Matching a wanted ionisation energy within films with (110) faces

Here the goal is an ionisation energy of 5.418 eV, to within 0.090 eV, among 11 films with (110) faces. I did the calculations one by one with PBEsol in SIESTA 5.4.2.

The table below lists the mean nearest-neighbour distance of every candidate, as known from earlier calculations.

\begin{tabular}{lrrr}
\hline
candidate & crystal structure & film & mean nearest-neighbour distance (Å) \\
\hline
MgTe2(110) & Pa-3 & 7.4 Å & 2.82 \\
ZnGeAs2(110) & I-42d & 8.1 Å & 2.43 \\
Na2ClF(110) & P4/mmm & 10.6 Å & 2.46 \\
TlBr(110) & rock salt & 13.9 Å & 3.15 \\
Pb5Te2Se3(110) & C2/m & 8.3 Å & 2.94 \\
CaSO4(110) & F-43m & 6.0 Å & 1.62 \\
Cs2PtI2Br4(110) & – & 8 Å, I at the surface & 2.78 \\
CdPdO2(110) & Pmna & 7.0 Å & 2.02 \\
Si4SeO7(110) & – & 12 Å, Se at the surface & 1.67 \\
CdF2(110) & fluorite & 5.8 Å & 2.29 \\
Si4SO7(110) & – & 12 Å, S at the surface & 1.66 \\
\hline
\end{tabular}

I chose the next candidate using a trend from earlier results: for films with (110) faces, a larger mean nearest-neighbour distance mostly means a lower ionisation energy.

The first candidate is Na2ClF(110), and its ionisation energy comes out as 6.616 eV. With the value too high, the next candidate is TlBr(110), with a larger mean nearest-neighbour distance (3.15 Å). It yields 5.126 eV. Fitting a straight line to the last two results, the target should be at a mean nearest-neighbour distance of roughly 3.01 Å. The closest remaining candidate is Pb5Te2Se3(110) (2.94 Å), which gives 4.669 eV. That result for Pb5Te2Se3(110) goes against the trend, so the mean nearest-neighbour distance alone doesn't decide it. I continued from this point. To bring the value up, Cs2PtI2Br4(110) is chosen for its smaller mean nearest-neighbour distance (2.78 Å). Result: 5.422 eV. So this crystal is the answer, after four runs.